# Biaxial strain in its plane as a means of setting the band gap of Mo2Se3S (single layer)

The aim is to determine the biaxial strain in its plane for which Mo2Se3S (single layer) attains a band gap of 1.053 eV, within a tolerance of 0.020 eV. The calculations are carried out in tblite with GFN1-xTB. Calculations are available only at the following settings: -1.5, -0.75, 0, +0.75 and +1.5 %.

A first calculation at 0 % returns 1.284 eV. This is above the target. Since a single run does not show which direction to take, a second run is made at -1.5 %. It gives 1.518 eV. Linear estimation from the two latest results suggests a setting of about +1.48 %. The nearest one available, +1.5 %, returns 1.062 eV. The deviation from the target is within the tolerance, and the search stops here.